Substitution energy across a set of point defects in crystals that contain indium

The aim is to find, among 15 point defects in crystals that contain indium, one with a substitution energy of -1.5 eV within 0.2 eV. Candidates are calculated one after the other with r2SCAN in the unnamed plane-wave code.

Earlier calculations give the change in volume per atom for every candidate, as shown in the following table.

| candidate | crystal structure | defect | change in volume (%) |
|---|---|---|---|
| Al2GaInN4 | Cm | Ge-doped, cell of 32 atoms | 1.450 |
| Sc4Al2GaInN8 | P2/m | Zn-doped, cell of 32 atoms | 1.087 |
| InAs | rock salt | Se-doped, cell of 32 atoms | 0.362 |
| In4CdP4S | R3m | Ge-doped, cell of 40 atoms | -0.499 |
| Sc6InCd | P-6m2 | Zn-doped, cell of 48 atoms | -0.734 |
| Zr3InN2 | P6_3/mmc | P-doped, cell of 36 atoms | 2.545 |
| InTlP2 | Cm | Cd-doped, −2% biaxial strain in the (11-20) plane, cell of 36 atoms | -0.263 |
| AlInB2P4 | Amm2 | Si-doped, cell of 32 atoms | -0.785 |
| AlIn4Sb2P3 | R3m | Sn-doped, cell of 30 atoms | -0.067 |
| Ti3In3Ir2 | P-62m | Mo-doped, cell of 24 atoms | -0.360 |
| In7Sb2As5 | C2/m | Se-doped, cell of 28 atoms | -1.034 |
| InAg2BSe4 | I-4 | Ga-doped, cell of 32 atoms | -1.633 |
| LaInCu2 | Heusler | Pd-doped, cell of 32 atoms | 0.474 |
| Sc2InN3 | P-3m1 | Mg-doped, cell of 48 atoms | -0.683 |
| YScInN3 | I4mm | C-doped, cell of 30 atoms | 0.964 |

The choice is guided by earlier results for point defects in crystals that contain indium, in which a larger change in volume per atom mostly coincides with a higher substitution energy. A first calculation for P-doped Zr3InN2 gives 2.1 eV. Being above the target, this calls for a smaller change in volume per atom. Se-doped InAs, at 0.362 %, gives -1.2 eV. A straight line through the last two results puts the target at a change in volume per atom of about 0.164 %. Of the remaining candidates, Sn-doped AlIn4Sb2P3 comes nearest (-0.067 %) and gives 1.3 eV. Sn-doped AlIn4Sb2P3 does not follow the expected trend: its result moved away from the target. Other factors besides the change in volume per atom matter, and further candidates are calculated. Being above the target, this calls for a smaller change in volume per atom. Se-doped In7Sb2As5, at -1.034 %, gives -1.5 eV. The crystal matches the target value -1.5 eV within the tolerance, which ends the search.